The aim is to find the pressure at which the band gap of MoTeO6 (P4/mbm) reaches 1.90 eV, within 0.03 eV. Calculations with GLLB-SC in GPAW are used to answer this. The calculations start from structures previously relaxed with r2SCAN. Runs can be carried out at 0, 5, 10, 15 and 20 GPa, and at no other settings.

At 0 GPa, the initial calculation yields 1.57 eV. Because the opening run at the extreme end of the range already produced a value below the target, the search could move in one direction only. At 5 GPa the result was 1.75 eV. From a straight line through the latest two points, the target is expected at about 9.2 GPa. The next run therefore uses 10 GPa, the closest available setting, and yields 1.90 eV. Since the target of 1.90 eV is met within the tolerance, the search stops here.